Target: a volume per atom of 20.857 Å³ for Te3O4 (Pmmm), tolerance 0.100 Å³. Variable: pressure. Calculations: MACE-MPA-0+D3(BJ) in MACE. The set of permitted settings is 0, 2, 4 and 6 GPa. Runs outside this set are not possible.

A first calculation at 6 GPa returns 19.602 Å³. The current value is too low. Since pressure lowers the volume per atom, the next run uses 4 GPa. It gives 20.202 Å³.

A straight line through the last two runs reaches the target at about 1.8 GPa. The nearest available setting is 2 GPa, which gives 20.899 Å³. This is within tolerance of the target, and the search ends.